We ask at which biaxial strain in the (0001) plane the minimum direct gap of WMoO4 (P-6m2) reaches 1.504 eV, within 0.020 eV, and answer this with LDA calculations in GPAW 26.7.0. Runs are available at -3, -2, -1 and 0 % and at no other settings.

Beginning at 0 %, we find 1.323 eV. Because the first run was already at a limit of the range and came out too low, the remaining choices all fall on one side. −1 % was next in line and produced 1.390 eV. From a straight line through the last pair of results, the target should be reached near −2.7 %. The nearest setting available to us is −3 %, and it yields 1.550 eV. The linear estimate based on the last two runs is about −2.4 %. Running at −2 %, the nearest setting on offer, gives 1.466 eV. The search ends without a match. Settings −3 % and −2 % are neighbours, and their results bracket the target of 1.504 eV without either falling within the tolerance. The closest is −2 %, with 1.466 eV. Interpolating linearly between them puts the target at roughly −2.5 %.